Calculations with PBE in CP2K, made for one candidate at a time, are to find which of 11 crystals that contain scandium has a band gap of 3.1 eV, within 0.1 eV.

From earlier calculations, the volumes per atom of the candidates are as follows.

| candidate | structure | volume per atom (Å³) |
|---|---|---|
| ScTaO4 | Cmmm | 12.017 |
| Sc4Te3 | R-3m | 26.216 |
| Sr2ScNbO6 | I4/m | 13.503 |
| Sc3GaC | Pm-3m | 17.960 |
| ScZnAlO4 | R3m | 11.135 |
| YSc3GaN5 | Cm | 11.992 |
| Sc3Al2N5 | C2/m | 10.393 |
| YScAlInO6 | R3 | 12.116 |
| ScInGeTe4 | Cccm | 30.798 |
| Sc3In2N5 | Immm | 12.200 |
| ScNb3 | P2/m | 19.175 |

For crystals that contain scandium, previous results indicate that the band gap is mostly smaller where the volume per atom is larger. The search uses this to select candidates. The first candidate is ScTaO4, whose band gap comes out as 2.6 eV. The result is too low. The next candidate therefore has a smaller volume per atom: ScZnAlO4, at 11.135 Å³, which gives 3.2 eV. It is thus the crystal that was looked for.